A search over biaxial strain in the (110) plane for a target mean nearest-neighbour distance of Zr4HfN5 (I4/mmm)

At which biaxial strain in the (110) plane does Zr4HfN5 (I4/mmm) have a mean nearest-neighbour distance of 2.2685 Å, within 0.0005 Å? We answer this question with PET-OMat-S calculations in UPET. For this question, the available settings are 0, +0.75, +1.5 and +2.25 %, and we cannot compute any values in between.

We begin with a run at +1.5 %, which gives 2.2762 Å. Because the result is too high and one run gives no direction, we add a run at +0.75 %, which yields 2.2782 Å. We are moving away from the target, so the next run uses +2.25 %, on the other side, and gives 2.2688 Å. The search stops here, with three runs in total, because this value matches 2.2685 Å closely enough.